Looking for the thickness of a film with (11-20) faces that gives GaIn2P3 (P3m1) the wanted ionisation energy

We want the ionisation energy of GaIn2P3 (P3m1) at 5.290 eV, within 0.001 eV, and need the thickness of a film with (11-20) faces that gets us there. Method: optB88-vdW, program: SIESTA 5.4.2. The crystal structures were relaxed beforehand with PBEsol. The available settings are limited to 4.1, 6.1, 8.1 and 10.1 Å, and the answer must be sought among these.

First run at 8.1 Å: 5.287 eV. Below target. A second run at 4.1 Å should show the direction. It gives 5.440 eV.

The results at 4.1 Å and 8.1 Å fall on either side of the target, so we picked 6.1 Å in between: 5.290 eV. That matches 5.290 eV within the tolerance. Search finished.

All runs so far, in the order we ran them:

| thickness (Å) | ionisation energy (eV) |
|---|---|
| 8.1 | 5.287 |
| 4.1 | 5.440 |
| 6.1 | 5.290 |